# The minimum direct gap of Ba2HfTiO6 (Pmm2) as a function of biaxial strain in the (001) plane, and where it meets the target

We want to find the biaxial strain in the (001) plane at which Ba2HfTiO6 (Pmm2) has a minimum direct gap of 2.803 eV, within 0.020 eV. The runs are done with PBE, using SIESTA. The structures used here were not relaxed with the same method. They had been relaxed earlier with PBEsol. The calculations are limited to a fixed set of settings, namely -2.4, -1.2, 0, +1.2 and +2.4 %, and no values in between are available.

The first calculation is done at -2.4 %. It gives 2.936 eV.

With the first run at one end of the range and its value too high, there is only one direction left to search. 0 % comes next and yields 2.719 eV.

If we draw a straight line through the last two points, it meets the target near -0.9 %. We take -1.2 %, the closest setting we have, and obtain 2.816 eV.

That lies within the tolerance of the target, so the search ends here.